For Ti2VSi3 (Amm2), the biaxial strain in the (010) plane is sought at which the density equals 4.69 g/cm³ to within 0.01 g/cm³. The calculations employ PBEsol and were run in ABINIT 10.8.3. Only the settings -1, -0.5, 0, +0.5 and +1 % are open to calculation in the present work.

The initial run was made at +0.5 % and produced 4.65 g/cm³.

Because stretching a crystal usually lowers its density, a value that is too low indicates which side of the range to pursue. The run at -0.5 % was chosen on that basis and yields 4.69 g/cm³.

The result is within the tolerance, so no further runs are required.